# On the choice of share of Ta replaced by Ti that gives TaC (rock salt) a desired lattice parameter b

We ask what share of Ta replaced by Ti brings the lattice parameter b of TaC (rock salt) to 3.0366 Å, allowing a deviation of 0.0050 Å. The answer is sought through calculations with PBEsol in VASP. It should be kept in mind that the available settings are restricted to 0, 33.3, 66.7 and 100 %, and no calculation can be performed between or beyond them.

A first calculation at 66.7 % yields 3.0741 Å.
This is too high, and since a single run does not show which way to go, a second run is made at 0 %. It gives 3.1420 Å.
Since the last change took the result further from the target, the next setting, 100 %, lies on the opposite side. It yields 3.0370 Å.
This lies within the tolerance, and the search ends here.

For reference, the table below lists every run discussed so far, arranged in the sequence in which each was made.

```
share replaced (%),b (Å)
66.7,3.0741
0,3.1420
100,3.0370
```